A search for a set ionisation energy across films that contain carbon

Among 12 films that contain carbon, we look for one whose ionisation energy equals 5.59 eV within 0.08 eV. VASP calculates the ionisation energy at the r2SCAN level for one candidate at a time.

The table below lists the mean nearest-neighbour distance of each candidate from earlier calculations.

| candidate | crystal structure | film | mean nearest-neighbour distance (Å) |
|---|---|---|---|
| HfSiC2(11-20) | R3m | 8.2 Å | 1.93 |
| Sc2SeC(11-20) | R3m | 5.6 Å | 2.22 |
| MgAl2C2(10-11) | P-3m1 | 7.9 Å | 2.07 |
| Si2GeC(110) | I-42d | 8.8 Å | 1.99 |
| Rb2PdC2(11-20) | P-3m1 | 8.0 Å | 2.09 |
| CaC2(010) | C2/c | 8.2 Å | 1.67 |
| Si2GeSnC2(010) | Cm | 3.4 Å | 1.92 |
| Si6GeC(010) | Cm | 7.3 Å | 2.10 |
| LaCO(010) | C2/m | 5.9 Å | 1.95 |
| TiSi3C4(11-20) | P3m1 | 7.8 Å | 1.85 |
| Al2CO(11-20) | P-6m2 | 6.9 Å | 1.92 |
| CsCSN(100) | Pnma | 15.9 Å | 1.79 |

The choice draws on earlier results for films that contain carbon: where the mean nearest-neighbour distance is larger, the ionisation energy is mostly lower.

The first candidate is Si2GeSnC2(010), with an ionisation energy of 5.18 eV. Below target. Next comes TiSi3C4(11-20), with a smaller mean nearest-neighbour distance (1.85 Å), and the result is 4.79 eV. TiSi3C4(11-20) breaks the rule of thumb and moves the value away from the target. Other factors besides mean nearest-neighbour distance clearly matter, so the search proceeds. To raise the value, we pick a crystal with a smaller mean nearest-neighbour distance, CaC2(010) at 1.67 Å. It gives 5.56 eV. This crystal fits the target of 5.59 eV, and the search stops here.